Calculations at the PBE level with Quantum ESPRESSO were used to find the shear strain between [0001] and [1-100] for which the band gap of NaLiNb2O6 (R3) equals 3.17 eV to within 0.01 eV. Only the settings 0, +0.75, +1.5 and +2.25 % could be sampled in the calculations.

The first calculation, performed at +1.5 %, yielded 3.20 eV. The first result is above the target, so a second point at +0.75 % was calculated to find the direction of change. A value of 3.23 eV was obtained. From a straight line through the two most recent points, the target is expected at about +2.25 %. The run at +2.25 %, the nearest available setting, yielded 3.17 eV. This is within the tolerance, and the search was therefore ended.